Locating the biaxial strain in the (0001) plane that yields a desired density for Si3N4 (P6_3/m)

Using Quantum ESPRESSO with PBEsol, we search for the biaxial strain in the (0001) plane that brings the density of Si3N4 (P6_3/m) to 3.202 g/cm³ within 0.005 g/cm³. Calculations are available only at -1, -0.5, 0, +0.5 and +1 %.

A first calculation at -1 % returns 3.226 g/cm³. 0 % is chosen next because the value is too high and stretching a crystal usually lowers its density. This run gives 3.176 g/cm³. Linear estimation from the two latest runs gives about -0.52 %. The nearest available setting is -0.5 %, which returns 3.201 g/cm³. The result is close enough to the target of 3.202 g/cm³, so no further runs are needed.

All runs described above are listed below in the order performed.

```
strain (%),density (g/cm³)
-1,3.226
0,3.176
-0.5,3.201
```